Problem: find the biaxial strain in the (001) plane for which the calculated density of NaBiBr2F2 (P4mm) lies within 0.006 g/cm³ of 5.919 g/cm³. Method: PBE, in GPAW. Only the following settings are available for runs: -1, 0, +1 and +2 %.

The run at +2 % comes first and gives 5.811 g/cm³. At this stage the value is too low. Physics helps with the next step: stretching a crystal usually lowers its density. We therefore choose +1 %, which gives 5.854 g/cm³.

We moved in the right direction, but not far enough. The next run, at 0 %, gives 5.892 g/cm³. A straight line through the last two runs reaches the target at about −0.7 %. The nearest available setting is −1 %, which gives 5.922 g/cm³. This result is close enough to the target of 5.919 g/cm³, and we stop here after four runs.